Using WC in Quantum ESPRESSO 7.5, we will calculate the band gap of 8 crystals that contain zinc one by one until we find one at 2.069 eV, allowing a deviation of 0.080 eV. As a preparation step, all crystal structures were relaxed with PBEsol. We already know the mean atomic mass of all candidates. It is listed below.

| candidate | structure | mean atomic mass (u) |
|---|---|---|
| MgZn5O6 | P3m1 | 37.27 |
| Sc2ZnSiO6 | P2_1/c | 27.94 |
| SrZn2Sb2 | P-3m1 | 92.38 |
| Zn2Hg2P2BrCl | P3m1 | 88.66 |
| MgZnSe2 | R3m | 61.91 |
| ZnS | zinc blende | 48.72 |
| MgZnSeS | I2_12_12_1 | 50.18 |
| Zn3Cd3TeS5 | P3m1 | 68.44 |

Since earlier results for crystals that contain zinc show that a higher mean atomic mass mostly comes with a smaller band gap, the mean atomic mass gives us a hint about where to look.

Starting with MgZnSe2, the calculation yields 1.526 eV. Because the result is too low, we choose MgZnSeS, whose mean atomic mass of 50.18 u is lower. Its result is 2.092 eV. This crystal matches the target, which ends the search after two runs.